Biaxial strain in the (0001) plane and the mean nearest-neighbour distance of WSe2 (P6_3/mmc)

For WSe2 (P6_3/mmc), the biaxial strain in the (0001) plane is sought that gives a mean nearest-neighbour distance of 2.512 Å to within 0.001 Å. Each setting is evaluated with GFN1-xTB in tblite. Runs can be carried out at -3.6, -2.4, -1.2 and 0 %, and at no other settings.

Starting at 0 %, the calculation returns 2.520 Å. It is known that stretching a crystal usually moves its atoms apart. With the current value too high, the search therefore continues at -1.2 %, where the result is 2.512 Å. Since the target of 2.512 Å is met within the tolerance, the search stops here.